Among 8 crystals of space group Pm, we look for one with a volume per atom of 15.8 Å³ within 0.4 Å³, calculating candidates one at a time with SevenNet-l3i5+D3(BJ) in SevenNet.

The table gives the known mean atomic mass of each candidate.

| candidate | mean atomic mass (u) |
|---|---|
| Gd3YSc4O12 | 46.62 |
| Hf2SiGeO8 | 48.81 |
| La2In2N3F3 | 60.65 |
| Si2GeSnO8 | 31.29 |
| ZrHfSe3S | 89.78 |
| W3MoTe2Se6 | 114.71 |
| ZrSi4GeN8 | 27.73 |
| Ge3Sn3N8 | 49.01 |

Earlier results for crystals of space group Pm show that those with a higher mean atomic mass mostly have a larger volume per atom, which guides the choice.

The first candidate, Ge3Sn3N8, gives 14.6 Å³. A higher mean atomic mass should raise the result, so La2In2N3F3 (60.65 u) is calculated next, giving 16.1 Å³. This result is within tolerance of the target, so this is the crystal sought.